To find the pressure for which the density of Si4Ge2SnC3 (P3m1) equals 4.682 g/cm³ within 0.020 g/cm³, we run a series of PBEsol calculations in VASP. Runs are only possible at the following settings: 0, 2.5, 5 and 10 GPa.

The search begins at 0 GPa, with a result of 4.491 g/cm³.
So far the value is too low. Since pressure raises the density, the next run moves to the side that this points to, with 5 GPa, and gives 4.674 g/cm³.
The result falls within the tolerance, which completes the search in two runs.